# Finding the biaxial strain in the (0001) plane at which ZnCdSe2 (P3m1) reaches a set density

Question: which biaxial strain in the (0001) plane gives ZnCdSe2 (P3m1) a density of 5.176 g/cm³, within 0.010 g/cm³? It is answered by runs with PBE in GPAW 26.7.0. The setting must be one of 0, +1.2, +2.4 and +3.6 %, as no other runs are possible.

A first calculation at 0 % yields 5.261 g/cm³.

Next step: +1.2 %, chosen because the value is too high and stretching a crystal usually lowers its density. This run gives 5.179 g/cm³. That result is close enough to the target of 5.176 g/cm³, and the search stops after two runs.